Using PBEsol in Quantum ESPRESSO 7.5, I went through 9 crystals of space group I-42d one at a time to find one with a band gap of 3.04 eV, allowing 0.10 eV. The crystal structures had been relaxed with PBE before these calculations.

Here is the mean atomic mass for each candidate, which was known beforehand.

| candidate | mean atomic mass (u) |
|---|---|
| CuInS2 | 61 |
| AlCuSe2 | 62 |
| InCuSe2 | 84 |
| Hf2GeN4 | 69 |
| MgSiN2 | 20 |
| BeSiN2 | 16 |
| InAlN2 | 42 |
| GaCuSe2 | 73 |
| Si2GeN4 | 26 |

Earlier results for crystals of space group I-42d showed that those with a higher mean atomic mass mostly had a smaller band gap, so I used that to guide the choice. The search began with CuInS2, for which I got 0.00 eV. Since the value was too low, I went for MgSiN2, with a lower mean atomic mass of 20 u. It came out at 3.34 eV. From a linear estimate based on the last two results, the target corresponded to a mean atomic mass of roughly 24 u. The closest remaining candidate was Si2GeN4, at 26 u, which gave 3.06 eV. That was within the tolerance of the target, so this crystal was the one I was looking for.